At which thickness of a film with (100) faces does the surface energy of WSiGe (C2/m) come to 2.253 J/m², within 0.006 J/m²? This is determined below with PBEsol in VASP. The settings considered here are restricted to 4, 8, 12 and 16 Å.

The first run, at 4 Å, yields 2.044 J/m². The first calculation used the setting at one end of the range and gave a value below the target. The search was accordingly restricted to the remaining side, where 8 Å yielded 2.179 J/m². The change was in the correct direction but insufficient. A run further on, at 12 Å, yields 2.236 J/m². Although the value moved toward the target, it did not reach it, and the search is continued at 16 Å, which gives 2.251 J/m². This lies within the tolerance, and the search was concluded after four runs.